This section asks which share of Sb replaced by As gives Mg3Sb2 (C2/m) a band gap of 0.94 eV, within 0.05 eV, and answers it with HSE06@PBE calculations in GPAW. Before these calculations, the structures were relaxed with PBEsol. Calculations can be done at 0, 25, 50, 75 and 100 % and at no other setting.

A first calculation at 0 % yields 0.54 eV. A value that is too low at the outermost setting leaves a single direction open. The search therefore continues with 25 % and obtains 0.70 eV. The last step went the right way but not far enough, so the next run is at 50 %, further on. It gives 0.94 eV. The result lies close enough to 0.94 eV, so the search stops after three runs.